The search covers 10 films with (001) faces that contain selenium. Target: an ionisation energy of 5.358 eV, within 0.100 eV. Each candidate is calculated in turn, with HSE06@PBE in GPAW 26.7.0. The structures were relaxed beforehand with PBEsol. Earlier calculations supply the band gap for each candidate. The table below gives them.

| candidate | crystal structure | film | band gap (eV) |
|---|---|---|---|
| Na3PSeS3(001) | – | 14 Å, Se at the surface | 3.234 |
| Si5Se2O8(001) | – | 9 Å, Se at the surface | 3.532 |
| CsHgSe(001) | – | 7 Å, Cs at the surface | 1.588 |
| BaSe(001) | rock salt | 6.6 Å | 2.970 |
| Ge2PbSe3(001) | – | 9 Å, Ge at the surface | 1.085 |
| TlHgSe(001) | – | 7 Å, Tl at the surface | 0.953 |
| Bi2Se3(001) | Pnma | 11.4 Å | 1.648 |
| PdPtSe4(001) | P2_1/c | 8.9 Å | 0.877 |
| CaSe(001) | rock salt | 14.7 Å | 3.204 |
| RbHgSe(001) | – | 7 Å, Rb at the surface | 1.533 |

The choice is guided by earlier results for films with (001) faces that contain selenium. There, a larger band gap usually means a higher ionisation energy. CsHgSe(001) is calculated first. It gives 2.736 eV. This undershoots. The search turns to Si5Se2O8(001), whose band gap is larger at 3.532 eV. The result is 7.194 eV. By a linear estimate, the target lies near a band gap of 2.731 eV. The next candidate is BaSe(001) (2.970 eV), the closest left. It gives 4.777 eV. Linear estimate for the band gap: about 3.105 eV. Nearest remaining candidate: CaSe(001), at 3.204 eV. Result: 5.336 eV. This is the crystal sought. The search ends after four runs.